At which biaxial strain in the (001) plane does the in-plane stress of LuCu5 (F-43m) come to 2.709 GPa, within 0.300 GPa? We settle this by calculations with PBEsol in GPAW 26.7.0. Calculations are available only at the following settings: -2, -1, +1 and +2 %.

Starting at -1 %, the result is -1.699 GPa. The value so far is too low. Since more stretching needs more tensile stress, the next setting to try is +2 %, which gives 2.861 GPa. With that, the target is met within the tolerance, and the search ends. An interpolation between the runs places the exact value of 2.709 GPa at roughly +1.90 %.